Locating the thickness of a film with (100) faces at which TaNbN2 (Imm2) reaches a target work function

Search over thickness of a film with (100) faces for TaNbN2 (Imm2). Goal: work function 4.30 eV ± 0.01 eV. Each run uses PBEsol in GPAW. Runs are available only at 4.4, 5.9, 7.3 and 8.8 Å.

First run, at 8.8 Å: 4.33 eV. Run one sat at the edge of the available settings and came out too high. With one side left to search, 5.9 Å is next. Result: 4.26 eV.

The target lies between the results at 5.9 Å and 8.8 Å. Next run at 7.3 Å, between the two: 4.30 eV. The target is 4.30 eV, and this result is within tolerance. The search ends after three runs.

All runs described above are listed below in the order performed.

\begin{tabular}{lr}
\hline
thickness (Å) & work function (eV) \\
\hline
8.8 & 4.33 \\
5.9 & 4.26 \\
7.3 & 4.30 \\
\hline
\end{tabular}